A formation energy of -0.97 eV/atom, to within 0.02 eV/atom, is sought among 8 crystals of space group P6_3/mmc that contain tellurium. One candidate at a time is calculated with PBE in CP2K. The mean atomic mass of each candidate is already known and is listed below.

```
candidate  mean atomic mass (u)
BaTiTe3                   113.6
RbLiTe2                    86.9
SrTiTe3                   103.7
KLiTe2                     75.3
NaLiTe2                    71.3
BaZrTe3                   122.3
CsLiTe2                    98.8
RbYTe2                    107.4
```

The choice is guided by earlier results for crystals of space group P6_3/mmc that contain tellurium, in which the formation energy is mostly lower where the mean atomic mass is higher.

A first calculation is made for BaTiTe3, giving -1.11 eV/atom. Since the result is too low, a lower mean atomic mass is required. The candidate SrTiTe3 (103.7 u) gives -0.96 eV/atom. The search is ended here, since this crystal is the one sought. It was found after two runs.